At what pressure does the lattice parameter a of Sr2HfSnO6 (C2/m) reach 9.848 Å, within 0.010 Å? This is determined by calculations with PBEsol in GPAW 26.7.0. Runs can be carried out at the following settings only: 0, 4, 8 and 12 GPa.

Starting at 0 GPa, the result is 9.923 Å. The value obtained is too high. Physically, pressure usually shortens the lattice parameters. The search accordingly proceeds to 8 GPa, with a result of 9.775 Å. A linear estimate through the two latest runs gives about 4.1 GPa. The run at the nearest setting, 4 GPa, yields 9.845 Å. This value meets the tolerance, and no further runs are needed.